### Choice of biaxial strain in the (100) plane for a set density of CdHgTeS (P2)

The question is at which biaxial strain in the (100) plane the density of CdHgTeS (P2) reaches 6.870 g/cm³, within 0.020 g/cm³. Calculations with PBE in VASP 6.6.1 answer it. Only the settings -1.5, 0, +1.5 and +3 % are available for runs.

The first run, at 0 %, gives 6.943 g/cm³. It is known that stretching a crystal usually lowers its density. The value reached so far is too high. The next run therefore uses +3 %. Its result is 6.698 g/cm³. A straight line through the two latest points reaches the target at roughly +0.9 %. The setting +1.5 % comes closest. The run there gives 6.823 g/cm³. The results for 0 % and +1.5 % straddle 6.870 g/cm³. The two settings are neighbours, so no setting lies between them. Neither result is close enough. The closest setting is +1.5 %, with a value of 6.823 g/cm³. The target would be reached at about +0.9 % on a straight line.